**Finding the thickness of a film with (11-20) faces that gives TaN (WC type) the work function we want**

Which thickness of a film with (11-20) faces gives TaN (WC type) a work function of 4.423 eV, to within 0.010 eV? We find out by calculating with PBE in Quantum ESPRESSO. Here the calculations cover 4.4, 5.9, 7.4 and 8.9 Å and no other settings.

The first run, at 4.4 Å, gives 4.174 eV.

Starting at an end of the range, we get a value that is too low. That leaves one direction to search in. 7.4 Å comes next and gives 4.424 eV. We are within the tolerance now, so we can stop. In total it takes two runs.